Ionisation energy among films with (100) faces

For 13 films with (100) faces, the ionisation energy is calculated successively with PBEsol in VASP 6.6.1 until one is found with a value of 4.78 eV, within 0.09 eV.

Earlier calculations provide the band gap of each candidate, as listed in the following table.

```
candidate        crystal structure                    film  band gap (eV)
Sc3AlN4(100)                I4/mmm                   4.4 Å          0.813
Bi2SO2(100)                   Pnnm                   5.7 Å          1.118
Ga3Sb2As(100)                 Imm2                   8.4 Å          0.679
CdPbS2(100)                 Pmn2_1                   7.7 Å          1.586
Na2CdSnTe4(100)              I-42m                   4.1 Å          1.325
AlGaInAs3(100)                   –  8 Å, As at the surface          0.913
Cs2SnBrCl5(100)               I4mm                  14.8 Å          2.340
Al3In2AsP4(100)               Imm2                   8.0 Å          1.315
IrSbTe(100)                 Pca2_1                   6.4 Å          0.436
NbNO(100)                   I4_1md                   3.9 Å          1.847
ZnCd2Te3(100)                I-4m2                   4.5 Å          1.987
Ga3SbAs2(100)                 Imm2                   8.3 Å          0.795
BaTe3(100)                 P-42_1m                  15.8 Å          0.895
```

Prior results for films with (100) faces suggest that the ionisation energy is mostly higher where the band gap is larger, and the search makes use of this relation.

The search begins with Bi2SO2(100), for which the calculation gives 5.25 eV. The value lies above the target. The next candidate is therefore Ga3SbAs2(100), with a smaller band gap of 0.795 eV, and its calculation yields 4.82 eV. The result matches the target of 4.78 eV, so this crystal is the one sought, found after two runs.